Calculations with r2SCAN in VASP 6.6.1 were used to determine at which pressure the change in volume per atom of Ge2SnTe3 (P4/mmm) comes to −3.482 %, within 0.400 %. Runs are available at 2, 4, 6 and 8 GPa and at no other settings, which means the setting in question can only be one of these.

The initial run is made at 4 GPa and gives −6.792 %. This is too low, and since one run alone does not show which way to go, a second run is made at 2 GPa, giving −3.637 %. The result is within the tolerance of the target, which concludes the search.